Finding the thickness of a film with (100) faces that gives VReSi4 (C2/m) a chosen density of states near the Fermi level

Here we search for the thickness of a film with (100) faces that brings the density of states near the Fermi level of VReSi4 (C2/m) to 0.37 states/eV per atom, to within 0.02 states/eV per atom. Each trial is a calculation with PBE in SIESTA 5.4.2. The structures used here were not relaxed with the same method but had been relaxed beforehand with PBEsol. Only 7.7, 11.5, 15.3 and 19.1 Å are available as settings for the runs, and any answer must be chosen from among them.

The first run is made at 7.7 Å and gives a value of 0.66 states/eV per atom. Since the first run sat at the edge of the available settings and its value was too high, all remaining candidates lie on one side. Of these, 15.3 Å comes next, and it gives 0.42 states/eV per atom.

We moved the right way, but the target has not been reached yet. The next run, further on at 19.1 Å, gives 0.36 states/eV per atom. The result lies within the tolerance, which means the search is finished. Reaching 0.37 states/eV per atom took three runs.